## Setting the band gap of W3MoTe4Se4 (Cm) by biaxial strain in the (100) plane

This search uses optB88-vdW in SIESTA 5.4.2 to find out at which biaxial strain in the (100) plane the band gap of W3MoTe4Se4 (Cm) comes to 0.551 eV, within 0.010 eV. Structure relaxation was done separately, with PBE+D3(BJ), ahead of the calculations reported here. For this, the options are -0.8, 0, +0.8 and +1.6 %, with nothing outside that list.

First up is 0 %, giving 0.615 eV. This is too high, and the right direction is not yet known. At -0.8 %, the second run gives 0.661 eV.

By a linear estimate from the last two points, the target sits at about +1.11 %. The run at +0.8 %, the closest available, gives 0.555 eV. Close enough to 0.551 eV, so no further runs are needed.